**Looking through single layers for a set value of ionisation energy**

We are looking for a crystal with an ionisation energy of 6.6 eV, give or take 0.1 eV, among 17 single layers. Each candidate is calculated in turn with HSE06, using VASP 6.6.1. These runs used structures relaxed previously with rev-vdW-DF2.

The band gap of each candidate is known from earlier calculations:

```
candidate  band gap (eV)
Ge4SeS3             1.78
CrClO               3.38
As                  2.23
La2GeI2             0.74
GeTe                0.53
MnCdCl4             4.59
CdPSe3              2.38
B3P2N               1.53
CoIrCl6             2.59
ScHO2               5.27
Sn2TeSe             0.68
VTe2                0.64
Sc2Ge2Se5           1.36
CrPS4               2.20
CdBr2               4.52
Sb2Te2Se            0.92
PbSb2Te4            1.17
```

Previous results suggest that, for single layers, the ionisation energy is mostly higher where the band gap is larger. Candidates are picked with this in mind.

First up is Ge4SeS3, which gives 4.9 eV. Since that is too low, CrClO is run next for its larger band gap (3.38 eV). It gives 7.6 eV. Linear estimate from the last two results: a band gap of about 2.79 eV. The closest remaining candidate is CoIrCl6, at 2.59 eV, which gives 7.4 eV. Since that is too high, CrPS4 is run next for its smaller band gap (2.20 eV). It gives 6.6 eV. That is the one. Four runs in all.